The task is to find a crystal with a minimum direct gap of 0.61 eV, within 0.06 eV, among 14 crystals of space group Cm. The minimum direct gap of each candidate is computed separately with PBE in GPAW 26.7.0. Before the calculations, each structure was relaxed using PBEsol.

The table lists the known mean atomic mass of every candidate.

| candidate | mean atomic mass (u) |
|---|---|
| Zn3In2GeO8 | 44.74 |
| Sc3Zn2Ga3CdO12 | 37.10 |
| Cs3Bi7Se12 | 127.69 |
| Mg2ZnHgTe4 | 103.12 |
| MgZnTe2 | 86.22 |
| AlGaIn2P4 | 56.28 |
| Al2GaInS6 | 43.09 |
| ZnCd6S7 | 68.88 |
| Al3Ga3InN7 | 35.93 |
| AlGa3P4 | 45.01 |
| Sc3AlO6 | 25.78 |
| Sc2Sb2Te3S3 | 81.24 |
| Ga7SbAs2P4 | 63.11 |
| ScGa2In3N6 | 51.08 |

Earlier results for crystals of space group Cm show that those with a higher mean atomic mass mostly have a smaller minimum direct gap. This guides the choice of the next candidate. The first candidate is ZnCd6S7. Its minimum direct gap comes out as 1.24 eV. This result is too high. A crystal with a higher mean atomic mass is tried next. That is MgZnTe2, with a mean atomic mass of 86.22 u. It gives 1.62 eV. Contrary to the expected trend, MgZnTe2 lies further from the target. The mean atomic mass alone does not decide the outcome, and we proceed. Since the value is too high, we choose Cs3Bi7Se12, which has a higher mean atomic mass of 127.69 u. The calculation yields 0.59 eV. The result meets the target of 0.61 eV, so this is the crystal that was looked for.